Find the biaxial strain in the (100) plane for which the density of states near the Fermi level of Sc2AlGa (Cmmm) is 0.644 states/eV per atom, to within 0.007 states/eV per atom. The density of states near the Fermi level comes from PBE calculations in Quantum ESPRESSO. The available settings are 0, +0.8, +1.6 and +2.4 %. There are no runs at any other setting.

At 0 %, the result is 0.594 states/eV per atom. Too low at an extreme setting means the search can only move one way. The next run uses +1.6 % and returns 0.658 states/eV per atom.

Since the target lies between the values at 0 % and +1.6 %, we pick +0.8 % from that range. Result: 0.625 states/eV per atom. +0.8 % and +1.6 % are neighbouring settings, and the target of 0.644 states/eV per atom lies between their results. Neither result is within the tolerance, so no setting qualifies. The closest is +1.6 %, at 0.658 states/eV per atom. A straight line between the two results reaches 0.644 states/eV per atom at about +1.26 %.